To find a crystal among 12 crystals of three elements with a volume per atom of 11.09 Å³ (within 0.70 Å³), candidates were calculated one after another at the PET-MAD-S 1.6 level using UPET. The mean atomic mass of each candidate, which was already known, is listed in the following table.

| candidate | mean atomic mass (u) |
|---|---|
| HfSi4C5 (Cm) | 35.1 |
| Sn5Se4S (Immm) | 94.1 |
| Zr2CN (Pmmn) | 52.1 |
| Cu2AgSn (Heusler) | 88.4 |
| Ge5SnTe6 (Pm) | 104.0 |
| ZnSnN2 (P-6m2) | 53.0 |
| Al2CS (R-3m) | 24.5 |
| Hf3Si3N8 (R-3m) | 52.3 |
| Al3Ga2Sb5 (R3m) | 82.9 |
| TiVGe2 (Immm) | 61.0 |
| CaPd2Ge2 (I4/mmm) | 79.6 |
| Cd4TeSe3 (P3m1) | 101.8 |

Among crystals of three elements, a higher mean atomic mass has mostly gone with a larger volume per atom in earlier results, and the choice of candidates is guided by this.

For the first candidate, ZnSnN2, the calculation gives 12.78 Å³. Being too high, this led us to a candidate with a lower mean atomic mass, namely Zr2CN (52.1 u), for which the calculation gives 12.54 Å³. The value lies above the target, and the next candidate, HfSi4C5, has a lower mean atomic mass of 35.1 u. It yields 11.31 Å³. This crystal is therefore the one that was looked for, and the search ends after three runs.